Our task is to find the biaxial strain in the (001) plane at which Ge2SiN4 (P2_1/m) has a minimum direct gap of 5.091 eV, within 0.010 eV. We shall do this by running PBE0@PBE calculations in GPAW. Note for beginners: the structures were not relaxed with the same method. That step was done beforehand with PBEsol. You cannot pick any setting you like, though. A run can be carried out at -1.5, -0.75, 0, +0.75 and +1.5 % only.

At 0 %, the first run comes out at 5.243 eV. This is above the target. To see which way to move, we need a second run, so we try -0.75 % and get 5.300 eV. A straight line through the last two runs reaches the target at about +2.00 %. The nearest setting available is +1.5 %, which gives 5.084 eV. That falls within the tolerance, and the search is complete.